This page records a search among 11 crystals that contain arsenic for a density of states near the Fermi level of 0.213 states/eV per atom, with a tolerance of 0.020 states/eV per atom. Each candidate is calculated in turn with PW91 in VASP 6.6.1.

For every candidate, the mean atomic mass is known in advance and is listed below.

| candidate | structure | mean atomic mass (u) |
|---|---|---|
| WBiAs | Pmn2_1 | 155.91 |
| GaInAs2 | P4/mmm | 83.60 |
| GaAs | rock salt | 72.32 |
| CaAl2GaAs | P3m1 | 47.74 |
| Cd2AsH | P4/mmm | 75.19 |
| Mg2AsH | P4/mmm | 31.13 |
| InAs | rock salt | 94.87 |
| Ga2InAsN2 | P3m1 | 59.53 |
| GaAs | NiAs type | 72.32 |
| Al2InAsN4 | P-42m | 37.47 |
| Na2Re2AsP | P4mm | 87.38 |

Earlier results for crystals that contain arsenic show that those with a higher mean atomic mass mostly have a higher density of states near the Fermi level, which guides the choice.

Starting with GaAs (rock salt), the result is 0.581 states/eV per atom.

This is above the target, so we move to a crystal with a lower mean atomic mass, namely Al2InAsN4 (37.47 u), which gives 0.115 states/eV per atom.

The last two results, taken on a straight line, reach the target at a mean atomic mass of approximately 44.80 u. The candidate closest to this value is CaAl2GaAs (47.74 u), for which the result is 0.205 states/eV per atom.

This is the crystal we were looking for, so the search ends here.